**Search among crystals that contain arsenic for a given band gap**

We search 14 crystals that contain arsenic for a band gap of 1.02 eV, within 0.08 eV. One candidate is calculated at a time, with HSE06 in PySCF. Structure relaxation was done with PBEsol prior to the calculations listed here.

The mean atomic mass is already known for each candidate:

```
candidate          mean atomic mass (u)
Al4SbAs3 (P3m1)                   56.81
Ga4As3P (P-4m2)                   66.83
Al4AsP3 (P3m1)                    34.47
Ga3As2P (P3m1)                    65.00
Al2In2As3P (Amm2)                 67.42
BAs (zinc blende)                 42.87
In4Sb3As (P-43m)                 112.44
Ga4AsP3 (Amm2)                    55.84
AlB3As4 (P-43m)                   44.89
Al3GaSbAs2P (Pm)                  56.66
Al4Sb3As (I-42m)                  68.52
Ga4Sb2AsP (P3m1)                  78.54
Ga4SbAs3 (P-43m)                  78.18
Ga2InAs3 (Imm2)                   79.84
```

For crystals that contain arsenic, earlier results link the two properties. Those with a higher mean atomic mass mostly have a smaller band gap. The next candidate is chosen on this basis.

The search begins with Al4Sb3As, which gives 1.68 eV.

The result is above the target. Next is Ga4Sb2AsP, whose mean atomic mass is higher, at 78.54 u. It gives 0.00 eV.

Too low. We pick a candidate with a lower mean atomic mass, Ga4SbAs3 (78.18 u). The result is 0.68 eV.

After three runs, the search stopped without a hit. The expected range for the mean atomic mass is 68.52 u to 78.18 u. This follows from the results and the rule used to pick candidates. No untried candidate is inside this range. The best result was 0.68 eV, for Ga4SbAs3.